At what share of Cd replaced by Zn does the volume per atom of HgCdTe2 (P3m1) reach 31.17 Å³, to within 0.20 Å³? We answer this with calculations using PBEsol in Quantum ESPRESSO. We can carry out runs at 0, 25, 50, 75 and 100 % and at no other settings.

The search opens with a run at 0 %, which gives 34.60 Å³.

Starting at an end of the range gave a value that was too high. That leaves a single direction to search in, and the next choice is 25 %. It yields 33.73 Å³.

The last two points, joined by a straight line, reach the target at about 99 %. At 100 %, the nearest setting, the result is 31.29 Å³.

That is close enough to the target of 31.17 Å³, so we stop.